## Finding the biaxial strain in the (001) plane that gives TiAl3 (I4/mmm) the wanted mean nearest-neighbour distance

Goal: the biaxial strain in the (001) plane that brings the mean nearest-neighbour distance of TiAl3 (I4/mmm) to 2.718 Å, within 0.003 Å. Each run is a calculation with PBEsol in the unnamed plane-wave code. For reference, the settings that can be run are -0.75, 0, +0.75 and +1.5 %. Values in between cannot be computed directly.

Starting at +1.5 %, the calculation gives 2.738 Å.

So far the result is too high. It is known that stretching a crystal usually moves its atoms apart. That points to +0.75 % as the next setting, and it gives 2.718 Å. The result is within the tolerance, so no further runs are needed. The search took two runs in total.